The volume per atom of Cd4Te3Se (Cm) should come to 33.16 Å³, within 0.10 Å³. The question is which biaxial strain in the (100) plane achieves this. Runs with r2SCAN in VASP 6.6.1 are used to find out. The search is limited to -2.4, -1.2, 0, +1.2 and +2.4 %. Runs cannot be made at any other setting.

The opening run uses 0 %. It yields 33.63 Å³.

So far the result is too high. Since stretching a crystal usually gives it more volume, the search moves to -1.2 %. That run gives 33.14 Å³.

This lies within the tolerance. The search took two runs.